We want to find the share of As replaced by Sb at which Al2Ga3As4P (Cm) has a lattice parameter b of 4.166 Å, to within 0.010 Å, using PBE calculations in VASP. Calculations are available only at the following settings: 0, 25, 50, 75 and 100 %.

The first run, at 0 %, gives 4.027 Å. The opening run was placed at the edge of the range of settings. Its result fell short of the target, which leaves only the settings on one side to explore. Moving to 25 % gives 4.096 Å.

From a linear estimate based on the last two runs, the target should be reached near 50 %. The closest setting we can use is 50 %, and it yields 4.162 Å. This is within the tolerance, so the search ends here after three runs.